Here we have 12 crystals of three elements, and we want the one whose effective hole mass is 0.435 mₑ, give or take 0.040 mₑ. The effective hole mass of each candidate gets calculated with r2SCAN+D3(BJ) in VASP, one after the other.

From earlier calculations we already know the minimum direct gap of each candidate:

| candidate | minimum direct gap (eV) |
|---|---|
| MgSnAs2 (I-42d) | 1.059 |
| MgSiAs2 (I-42d) | 1.477 |
| ZnGe2H6 (P2_1/c) | 3.165 |
| Bi2Sb4Te9 (Cm) | 0.417 |
| SnSeS (P6_3mc) | 1.379 |
| AsTeI (P3m1) | 1.264 |
| TaBiC2 (P6_3mc) | 1.664 |
| WMoSe4 (P-6m2) | 1.355 |
| Be2AsI (P3m1) | 2.513 |
| AgNO2 (Imm2) | 1.735 |
| AlB3N4 (P-6m2) | 3.072 |
| Ga4TeSe3 (P3m1) | 1.015 |

Here is what guides the choice: among crystals of three elements, a larger minimum direct gap mostly goes with a larger effective hole mass, going by earlier results.

Starting with MgSnAs2, we get an effective hole mass of 0.195 mₑ.

Below the target. Next is MgSiAs2, whose minimum direct gap is larger at 1.477 eV, giving 0.263 mₑ.

Drawing a straight line through these two points, the target falls near a minimum direct gap of 2.534 eV. Closest among the remaining crystals is Be2AsI (2.513 eV), which gives 0.423 mₑ.

Here we have it: this crystal is the one we wanted.